One at a time, 10 crystals that contain beryllium are calculated with PBE in VASP 6.6.1 until one reaches a volume per atom of 17.10 Å³, within 0.60 Å³. The candidates and their known mean atomic masses:

```
candidate,structure,mean atomic mass (u)
Hf3Be,I4/mmm,136.1
Be4Te,P6/mmm,32.7
Be3Cd2Te,I4/mmm,63.2
ZnBe4Te,Cmmm,38.2
Be2Se3,Amm2,51.0
BeC,P-1,10.5
BeAs,zinc blende,42.0
Be2CdTe3,P3m1,85.5
BeHg3Te4,I-42m,140.1
Be6S,P6/mmm,12.3
```

In earlier results for crystals that contain beryllium, those with a higher mean atomic mass mostly have a larger volume per atom. The choice of candidate follows this trend.

The first run, on BeHg3Te4, yields 32.59 Å³. Above the target. Next is BeAs, whose mean atomic mass is lower at 42.0 u, giving 17.38 Å³. This crystal is the one sought, and the search ends.